## Co2Ni3Si10 (Immm): adjusting strain along [100] under uniaxial stress to reach a given uniaxial stress

For Co2Ni3Si10 (Immm) I look for the strain along [100] under uniaxial stress that brings the uniaxial stress to -7.276 GPa within 0.700 GPa. The runs are r2SCAN calculations done in VASP 6.6.1. The available settings are limited to -3, -1.5, +1.5 and +3 %. No other settings can be run.

The run at +3 % comes first and gives 6.868 GPa. With the value too high at this point, I use the fact that more stretching needs more tensile stress. Accordingly I run +1.5 % next, which gives 3.466 GPa.

From the last two runs, a straight line points to about -3.2 %. At -3 %, the nearest available setting, the result is -7.208 GPa. This meets the target of -7.276 GPa within the tolerance, so no further run is needed.